The aim is to find the biaxial strain in the (111) plane that gives WO3 (ReO3 type) a density of 6.948 g/cm³, within 0.009 g/cm³. This is worked out with a series of calculations using PBEsol in Quantum ESPRESSO 7.5. Runs are possible at -1.6, -0.8, 0, +0.8 and +1.6 %, and at no other settings.

At 0 %, the first calculation comes out at 6.973 g/cm³. The value so far is too high. Since stretching a crystal usually lowers its density, the next setting to try is +1.6 %, which gives 6.886 g/cm³.

On a straight line through the last two points, the target sits at about +0.46 %. The closest setting available is +0.8 %, with a result of 6.929 g/cm³. The target of 6.948 g/cm³ turns out to lie in a gap between two neighbouring settings, 0 % and +0.8 %. Neither result is within the tolerance, so no setting qualifies. The closer one is +0.8 %, with 6.929 g/cm³, and a straight-line estimate between them places the target at about +0.45 %.